Calculations with PBEsol in GPAW 26.7.0 are used to find out which strain along [001] under uniaxial stress brings the Fermi velocity of ZrMoC2 (P4/mmm) to 6.134 ×10⁵ m/s, to within 0.009 ×10⁵ m/s. Calculations can only be carried out at the following settings: 0, +0.75, +1.5 and +2.25 %.

The search starts at +0.75 %, where the result is 6.265 ×10⁵ m/s. This is higher than the target. To see which direction helps, a second run is made at 0 %, with a result of 6.316 ×10⁵ m/s.

Drawing a straight line through the last two results puts the target at about +2.68 %. The closest available setting is +2.25 %, and there the value is 6.130 ×10⁵ m/s. The result is within the tolerance, so the search is complete after three runs.